# Step by step: choosing the biaxial strain in the (001) plane for a wanted mean nearest-neighbour distance in Ge2SiN4 (I-42d)

Suppose we need the mean nearest-neighbour distance of Ge2SiN4 (I-42d) to be 1.795 Å, to within 0.001 Å. At which biaxial strain in the (001) plane does that happen? Calculations with PBE in VASP can tell us. Keep in mind that runs can only be done at the following settings: -2, -1, 0, +1 and +2 %.

The first calculation, at 0 %, gives 1.788 Å.

So far the value is too low. Since stretching a crystal usually moves its atoms apart, the next setting should lie on the side this points to, so we try +2 %. It gives 1.795 Å.

That is within the tolerance of the target, so the search is finished.